# Screening crystals of space group P-6m2 for a desired transverse speed of sound

The question considered here is which of 8 crystals of space group P-6m2 reaches a transverse speed of sound of 3.4 km/s to within 0.1 km/s. Calculations in UPET 0.3.1 with PET-OMAD-S address it, candidate by candidate.

Values of the volume per atom, obtained in earlier calculations, are available for all candidates and are given below.

| candidate | volume per atom (Å³) |
|---|---|
| ZrTiGe2 | 18.393 |
| InAg3Au3Sn | 18.066 |
| Nb2SiC | 13.575 |
| La2Be3P4 | 21.725 |
| NiRu3 | 12.718 |
| Li7Zn | 17.603 |
| ZrHfN2 | 11.532 |
| TaVN2 | 9.589 |

As earlier results for crystals of space group P-6m2 show, those with a larger volume per atom mostly have a lower transverse speed of sound, and this relationship informs the order in which candidates are examined. The search begins with InAg3Au3Sn, for which the calculation gives 1.2 km/s. The result is below the target, which points to a crystal with a smaller volume per atom. For TaVN2, with a volume per atom of 9.589 Å³, the value obtained is 4.4 km/s. A straight line through the last two results places the target at a volume per atom of about 12.238 Å³. Of the remaining candidates, NiRu3 comes nearest, with 12.718 Å³, and it gives 3.5 km/s. The deviation from the target lies within the tolerance. This crystal is accordingly the one sought, found after three runs.